Among 8 crystals of space group Pm, we look for one whose minimum direct gap comes to 2.6 eV within 0.1 eV, calculating the minimum direct gap with HSE06@PBE in GPAW for one candidate after another. Before these calculations were made, the structures had been relaxed with a different method, PBEsol.

The candidates are listed below together with their mean atomic mass, which is known already.

| candidate | mean atomic mass (u) |
|---|---|
| ZnAl2SnN4 | 37 |
| AlInAsP | 62 |
| SiGe4SnN8 | 39 |
| Ge2SnN4 | 46 |
| Si4GeSnN8 | 30 |
| ZnAl2SiN4 | 25 |
| AlGa2InP4 | 51 |
| ZnAl2GeN4 | 31 |

Earlier results for crystals of space group Pm show that those with a higher mean atomic mass mostly have a smaller minimum direct gap. This guides the choice among the candidates. The search starts with AlGa2InP4, and the result is 2.2 eV. As the last result is too low, we move to Ge2SnN4, whose mean atomic mass is lower at 46 u, and obtain 2.4 eV. A linear estimate through the last two points gives a mean atomic mass of about 41 u for the target. The remaining candidate closest to this is SiGe4SnN8, with 39 u, and the calculation gives 3.3 eV. With the value of 2.4 eV for Ge2SnN4 as the nearest result, the search has reached its end. What has been computed so far, read together with the rule that shaped the search, requires a mean atomic mass between 39 u and 46 u. Among the candidates still untried, none has a mean atomic mass in that range.